The question is which of 9 crystals that contain copper reaches a mean nearest-neighbour distance of 1.894 Å, within 0.040 Å. Each candidate is calculated in turn, with r2SCAN+D3(BJ) in VASP 6.6.1.

Known mean atomic mass of the candidates:

```
candidate           mean atomic mass (u)
CuF2 (Pbca)                        33.85
CuBiSCl2 (Cmcm)                    75.10
Cu3N (ReO3 type)                   51.16
CuTe (NiAs type)                   95.57
La2Cu2SnPb (P-6m2)                121.80
CuBiTeCl2 (Cmcm)                   94.21
GaCuI4 (P2/m)                     106.81
BaCuSeF (P4/nmm)                   74.71
CuGeH12N2O6 (P-1)                  12.38
```

Among crystals that contain copper, a higher mean atomic mass mostly goes with a larger mean nearest-neighbour distance, according to earlier results. We use this to choose the next candidate.

First candidate: CuBiTeCl2. Its mean nearest-neighbour distance comes out at 2.713 Å.

The last result is too high, so the search moves to a lower mean atomic mass. Cu3N (51.16 u) gives 1.888 Å.

It matches 1.894 Å within the tolerance. The search ends with this crystal.